At which pressure does the volume per atom of MgTe (P4_2/mnm) come to 32.4 Å³, within 0.1 Å³? I answered this with LDA calculations in VASP. The available settings are 0, 0.5, 1 and 1.5 GPa. No runs are possible between or beyond these values.

My first run was at 1 GPa. It gave 32.9 Å³.
At this point the result was too high. It is known that pressure lowers the volume per atom, and that told me which side to search on. The next setting was 1.5 GPa, with a result of 32.4 Å³.
Since this lies within the tolerance, no further runs were needed. The search took two runs in total.